Determination of the strain along [100] under uniaxial stress at which ZnCd3Se4 (Pm) reaches a specified band gap

The following runs, performed with HSE06@PBE in GPAW, seek the strain along [100] under uniaxial stress that brings the band gap of ZnCd3Se4 (Pm) to 1.43 eV, with a tolerance of 0.01 eV. The crystal structures had been relaxed with r2SCAN before these calculations were performed. Calculations are available only at the following settings: 0, +0.8, +1.6 and +2.4 %.

Starting at +2.4 %, the value obtained is 1.39 eV. At the extreme setting used first, the value was too low. This leaves only the settings on one side to be tried. The run at +0.8 % gives 1.47 eV. Linear estimation from the two latest results suggests a setting of about +1.60 %. The nearest one available, +1.6 %, returns 1.43 eV. This is close enough to the target of 1.43 eV to satisfy the tolerance. The search therefore ends, having required three runs.

The table that follows gathers all of the runs described above, in their original order.

| strain (%) | band gap (eV) |
|---|---|
| 2.4 | 1.39 |
| 0.8 | 1.47 |
| 1.6 | 1.43 |